## Finding the strain along [0001] under uniaxial stress that gives AlInCu2O4 (R-3m) a wanted volume per atom

At which strain along [0001] under uniaxial stress does AlInCu2O4 (R-3m) have a volume per atom of 11.792 Å³, within 0.005 Å³? To find out, we run PBEsol calculations in VASP at several settings. Calculations are available only at 0, +1, +2 and +3 %, so the answer has to be chosen from among these settings.

Starting at 0 %, the result is 11.762 Å³.

As the value we have is too low, we use the fact that stretching a crystal usually gives it more volume to decide where to go next. This points to +2 %, for which the calculation gives 11.822 Å³.

The linear estimate from the last two runs is about +1.0 %, so the next run is at the nearest available setting, +1 %. It gives 11.790 Å³.

This is within the tolerance, so the search ends here after three runs.